Band gap of LaScO3 (P3m1) as a function of pressure

Search over pressure for LaScO3 (P3m1). Goal: band gap = 3.717 eV within 0.009 eV. Runs: AM05, SIESTA. Before the runs, all structures had been relaxed with r2SCAN. Runs are available only at 0, 4, 8 and 16 GPa.

Initial setting 0 GPa, result 3.531 eV.

Result of the first run is below the target. That run already sat at the limit of the range, so the search can only move one way. 4 GPa gives 3.605 eV.

A line through the last two results gives about 10.1 GPa. Nearest setting is 8 GPa, result 3.657 eV.

Estimate by straight line: 12.6 GPa. Next run at 16 GPa: 3.712 eV.

This is within the tolerance around the target of 3.717 eV, so the search ends here after four runs.